### Matching a target longitudinal speed of sound among crystals of two elements

Which of 9 crystals of two elements has a longitudinal speed of sound of 5.16 km/s, within 0.10 km/s? The longitudinal speed of sound is calculated with PBEsol in the unnamed code, one candidate at a time. For each candidate, the volume per atom is already available from earlier work. The table lists them.

| candidate | structure | volume per atom (Å³) |
|---|---|---|
| NbPt8 | I4/mmm | 15.16 |
| Zr3C2 | R-3c | 15.06 |
| MoSi2 | I4/mmm | 13.27 |
| Ta2O5 | Pmmn | 13.78 |
| LaAs | rock salt | 28.51 |
| Ge7Sn | Pmn2_1 | 24.23 |
| ScS | rock salt | 17.04 |
| CuSn4 | Ccce | 23.34 |
| Si7Ge5 | P3m1 | 21.06 |

To choose among the candidates, we use what earlier results show for crystals of two elements: a larger volume per atom mostly comes with a lower longitudinal speed of sound.

Candidate 1 is MoSi2. The calculation gives 8.64 km/s. The result is too high. We move to a crystal with a larger volume per atom, CuSn4 (23.34 Å³), which gives 3.33 km/s. A linear estimate through the last two points gives a volume per atom of about 19.87 Å³. The remaining crystal closest to that is Si7Ge5, at 21.06 Å³. It comes out at 6.61 km/s. The runs are finished, with no crystal reaching the target. The search rule and the results collected so far suggest a volume per atom between 21.06 Å³ and 23.34 Å³. Among the candidates not yet tried, none falls between these two values. The best result came from Si7Ge5, at 6.61 km/s.